The target is a formation energy of 0.1262 eV/atom, with a tolerance of 0.0200 eV/atom. We compute candidates from 9 crystals that contain tungsten one after the other, using PBE in VASP 6.6.1.

Each candidate comes with a known mean atomic mass, as listed here:

| candidate | mean atomic mass (u) |
|---|---|
| Zr2TaAlW4 (P4/mmm) | 141 |
| PdWGe (P-62m) | 121 |
| WSiGe (Fmm2) | 95 |
| TiW4CN4 (P3m1) | 85 |
| TaCo6W (P-6m2) | 90 |
| CrWCN (R3m) | 65 |
| Ta3WSi4 (Pmm2) | 105 |
| TiW3CN3 (P3m1) | 82 |
| CrWO2 (P-6) | 67 |

Among crystals that contain tungsten, a higher mean atomic mass mostly goes with a higher formation energy, according to earlier results. We use this to pick the next candidate.

1. The first candidate is Ta3WSi4, and its formation energy comes out as -0.2123 eV/atom.
2. Since the result is too low, we go to a higher mean atomic mass: Zr2TaAlW4, at 141 u, gives 0.1861 eV/atom.
3. Too high. Next comes PdWGe, with a lower mean atomic mass of 121 u. We obtain 0.1241 eV/atom.

With its value inside the tolerance around the target of 0.1262 eV/atom, this crystal completes the search after three runs.